### Search over share of Pd replaced by Ru for the target density of Pd (fcc)

Objective: find the share of Pd replaced by Ru at which the density of Pd (fcc) reaches 12.161 g/cm³, within 0.030 g/cm³. Method: PBE calculations in GPAW 26.7.0. The set of permitted settings is 0, 25, 50, 75 and 100 %. Runs outside this set are not possible.

Starting at 50 %, the calculation gives 11.908 g/cm³.

The result is below the target. A second run at 100 % is needed to see which way to go, and it gives 12.164 g/cm³. This satisfies the tolerance, so no further runs are needed. Total: two runs.